The question for BeSe (zinc blende) is which pressure puts its volume per atom at 14.20 Å³, allowing 0.20 Å³ either way. We find out with PBE calculations in the unnamed plane-wave code. The settings available for the runs were -2, -1, 0, 0.9, 2.1, 4.5, 9, 15 and 22.5 GPa, and no others.

At 0 GPa, the first calculation gives 17.35 Å³. The value so far is too high. Since pressure lowers the volume per atom, the next setting should lie on the side that corrects this, so we try 4.5 GPa, which gives 16.44 Å³. From the last two runs, a linear estimate gives about 15.58 GPa. We take the nearest available setting, 15 GPa, and obtain 14.94 Å³. The straight line through the last two points meets the target at roughly 20.18 GPa. At 22.5 GPa, the closest available setting, the result is 14.17 Å³. Since the result now agrees with the target within the tolerance, no further runs are needed.